### Tuning the band gap of Mg3Zn2CdSe3S3 (P31m) through the strain along [0001] under uniaxial stress

At which strain along [0001] under uniaxial stress does the band gap of Mg3Zn2CdSe3S3 (P31m) come to 2.907 eV, within 0.010 eV? This question is answered here with HSE06@PBE calculations in GPAW 26.7.0. All calculations were done on structures that had previously been relaxed with PBEsol. Only the settings -2.4, -1.2, 0, +1.2 and +2.4 % were available for the runs.

The first run, at 0 %, gives 2.826 eV. As the value so far is too low and one run gives no direction, a second calculation at +2.4 % was carried out, with the result 2.707 eV. Drawing a straight line through the last two results, the target would be reached at about -1.6 %. The closest setting available is -1.2 %, and it gives 2.871 eV. The last two runs give a straight line that meets the target at roughly -2.0 %, and the run at the closest available setting, -2.4 %, gives 2.904 eV. This meets the target of 2.907 eV within the tolerance, which brought the search to an end.